Locating the biaxial strain in the (100) plane that gives Ba2HfTiO6 (P4/mmm) a chosen mean nearest-neighbour distance

This brief seeks the biaxial strain in the (100) plane that brings the mean nearest-neighbour distance of Ba2HfTiO6 (P4/mmm) to 2.2096 Å within 0.0010 Å, using SevenNet-l3i5 in SevenNet 0.13.0. Runs can be performed only at 0, +0.75, +1.5 and +2.25 %.

At 0 %, the first result is 2.1978 Å. The value so far is too low. Since stretching a crystal usually moves its atoms apart, the next setting is +1.5 %, which gives 2.2074 Å. The last step went the right way but not far enough, so the next run is at +2.25 %. It gives 2.2124 Å. The target of 2.2096 Å sits between the results for +1.5 % and +2.25 %, two neighbouring settings, and neither is close enough. +1.5 % gives the nearer value, 2.2074 Å. A linear fit between the two suggests about +1.83 %.